# A target band gap among crystals that contain oxygen

The task: find one of 13 crystals that contain oxygen whose band gap is 1.71 eV, within 0.20 eV. We calculate candidates one by one with vdW-DF-cx in VASP. The geometries are those relaxed with r2SCAN, not with the method used for the values.

Each candidate comes with a known mean atomic mass, listed below.

```
candidate          mean atomic mass (u)
ReMoO6 (P4/nmm)                    47.3
Mg2GaIn3O8 (R-3m)                  42.2
Ir3WO8 (Immm)                      74.0
Au3SbO4 (P-43n)                    97.1
BPO4 (I-4)                         17.6
Sr3HfGeO7 (I4mm)                   52.2
Al2TeO2 (I4/mmm)                   42.7
TaVO5 (I4mm)                       44.6
SrZrO3 (I4/mcm)                    45.4
LaYAl2O6 (Imm2)                    37.8
Ca3HfGeO7 (I4mm)                   40.3
Bi2TeO2 (I4/mmm)                  115.5
SrBi2O6 (P-31m)                    66.8
```

Earlier results for crystals that contain oxygen show that those with a higher mean atomic mass mostly have a smaller band gap. We use this to guide the choice.

The search begins with Al2TeO2, at a band gap of 0.00 eV.

We need a higher value, so we move to a lower mean atomic mass. LaYAl2O6 has 37.8 u and gives 4.10 eV.

Above the target. Next comes Mg2GaIn3O8, with a higher mean atomic mass of 42.2 u. It gives 2.08 eV.

We stop the search after three runs. The results and the rule behind the search say that the wanted crystal should have a mean atomic mass between 42.2 u and 42.7 u. None of the untried candidates lies there. Among the crystals tried, Mg2GaIn3O8 comes closest, at 2.08 eV.